**Dependence of the strain normal to the plane of AlGaNi6 (P4/mmm) on biaxial strain in the (001) plane**

At which biaxial strain in the (001) plane does the strain normal to the plane of AlGaNi6 (P4/mmm) come to -1.74 %, within 0.40 %? We answer this with PBEsol calculations in VASP 6.6.1. Calculations are available only at -3, -1.5, +1.5 and +3 %.

We begin at -3 %, which gives 3.74 %. The value so far is too high. Since a crystal that is stretched in a plane usually gets thinner across it, the next run used +1.5 %, which gave -1.96 %. With this, the search for -1.74 % is complete after two runs.